The thickness of a film with (010) faces that gives MgHgS2 (Cm) a chosen mean nearest-neighbour distance

For MgHgS2 (Cm), the aim is to locate the thickness of a film with (010) faces at which the mean nearest-neighbour distance equals 2.399 Å within 0.002 Å. The runs below were done with PBEsol in the unnamed plane-wave code. For this question the available runs cover 4.1, 6.2, 8.2 and 10.3 Å only.

The search begins at 6.2 Å, where the result is 2.420 Å.

The value lies above the target. With only one point it is unclear in which direction to move, so the next run is at 10.3 Å. It gives 2.433 Å.

That moved away from the target. Going to the other side, to 4.1 Å, gives 2.398 Å.

The result lies within the allowed deviation from the target, so the search ends after three runs.